For MgSiO3 (C2/c), the task is to find the biaxial strain in the (001) plane at which the minimum direct gap equals 5.627 eV to within 0.010 eV. The runs below are r2SCAN calculations done in GPAW 26.7.0. Keep in mind that the settings are fixed in advance. Only -3, -1.5, 0, +1.5 and +3 % can be used.

The first run, at 0 %, gives 5.731 eV.

The value is above the target. With only one run, the direction is not yet known, so we try -1.5 % next, which gives 5.766 eV.

Following a straight line through the last two points, the target should lie near +4.5 %. So the next run is at +3 %, the closest setting, and gives 5.621 eV.

This is within the tolerance, so the search ends after three runs.